Here the strain along [001] under uniaxial stress is varied until the volume per atom of SrLaFe2O6 (P4/mmm) comes to 11.041 Å³, allowing 0.010 Å³ either way. Each run is a PBEsol calculation in VASP. Runs can be set up at -1, 0, +1 and +2 %, but not at any setting other than these.

A first run at 0 % comes out at 11.018 Å³. The value so far is too low. Since stretching a crystal usually gives it more volume, the next setting to try is +1 %, which gives 11.068 Å³. Between the neighbouring settings 0 % and +1 % the result passes through 11.041 Å³, but neither run lands within tolerance, so no setting qualifies. The nearest is 0 %, giving 11.018 Å³. A linear estimate between the two places the target near +0.5 %.